The share of In replaced by Sc at which In2FeS4 (spinel) reaches a given volume per atom

At which share of In replaced by Sc does the volume per atom of In2FeS4 (spinel) reach 21.02 Å³, within 0.04 Å³? Calculations with MACE-MPA-0 in MACE answer this. The choice of setting is limited to 0, 25, 50, 75 and 100 %.

We begin at 100 % and get 20.76 Å³. The first run sat at an end of the range. Its value was too low. So only the settings on one side are left. We try 75 % next and get 21.04 Å³.

This meets the target 21.02 Å³. No further runs are needed. Between the runs, the value would be exactly 21.02 Å³ at about 76.8 %.